Our goal is a band gap of 2.8 eV, within 0.1 eV, among 12 crystals that contain copper. We compute the band gap of one candidate after another with HSE06 in VASP. The calculations start from crystal structures that PBE has already relaxed.

The table lists the mean atomic mass of each candidate, which we already know.

| candidate | mean atomic mass (u) |
|---|---|
| NaLi2Cu3Cl6 (P31m) | 36.68 |
| InCuTe2 (P3m1) | 108.39 |
| CuBiTe2 (P3m1) | 131.93 |
| NaHf2CuSe5 (Cmcm) | 93.15 |
| Cu4SO (P-43m) | 50.37 |
| LiCuI2 (P4/mmm) | 81.07 |
| CuSbS2 (Pnma) | 62.36 |
| NaCuCl2 (P3m1) | 39.36 |
| CrCuS2 (R3m) | 44.92 |
| LaCuSO (P-6m2) | 62.63 |
| GaCuO2 (P6_3/mmc) | 41.32 |
| AlCuTe2 (I-42d) | 86.43 |

Earlier results for crystals that contain copper show that those with a higher mean atomic mass mostly have a smaller band gap. We use this to guide the choice.

1. For Cu4SO, our first candidate, the band gap is 2.6 eV.
2. The value is too low. Next comes CrCuS2, whose mean atomic mass of 44.92 u is lower, and it gives 1.2 eV.
3. Contrary to the rule of thumb, CrCuS2 takes us further from the target. Clearly, the mean atomic mass is not all that counts. Since the value lies below the target, we move to a lower mean atomic mass and take NaLi2Cu3Cl6, at 36.68 u. It yields 3.1 eV.
4. Linear estimate: a mean atomic mass of about 37.98 u. Among the remaining crystals, NaCuCl2 (39.36 u) comes nearest, and its result is 2.8 eV.

This crystal meets the requirement, and we end the search.